The task is to find, among 13 films that contain selenium, one whose ionisation energy equals 5.678 eV within 0.060 eV. Calculations with PBE in VASP are done one candidate at a time.

Earlier calculations give the mean nearest-neighbour distance for every candidate. The following table lists them.

| candidate | crystal structure | film | mean nearest-neighbour distance (Å) |
|---|---|---|---|
| GaAgSe2(110) | I-42d | 8.6 Å | 2.4545 |
| MgZnSeS(11-20) | P3m1 | 4.0 Å | 2.3395 |
| Cd5Se4S(11-20) | R3m | 4.3 Å | 2.5698 |
| MgPb2Te2Se(110) | I4mm | 9.4 Å | 2.9171 |
| InCuSeS(010) | Cc | 8.1 Å | 2.3606 |
| MgZn3SeS3(11-20) | R3m | 9.9 Å | 2.3461 |
| SnSe(001) | rock salt | 9.0 Å | 2.9253 |
| MgCd4Se5(11-20) | R3m | 6.5 Å | 2.6085 |
| Zn3CdHg2Se6(010) | Cm | 12.7 Å | 2.5070 |
| HgSe(110) | zinc blende | 6.6 Å | 2.6562 |
| CdSe2(001) | Pa-3 | 6.7 Å | 2.5190 |
| Cd3TeSeS(010) | Imm2 | 8.9 Å | 2.6201 |
| Sb2Te2Se(010) | Cm | 8.4 Å | 2.7321 |

Earlier results for films that contain selenium show a pattern. Those with a larger mean nearest-neighbour distance mostly have a lower ionisation energy. This guides the choice of candidates.

The first candidate is SnSe(001). Its ionisation energy comes out as 4.202 eV.

This is too low. The next candidate should have a smaller mean nearest-neighbour distance. We take GaAgSe2(110), with a mean nearest-neighbour distance of 2.4545 Å. It gives 5.671 eV.

With this result the target is met. The search ends here.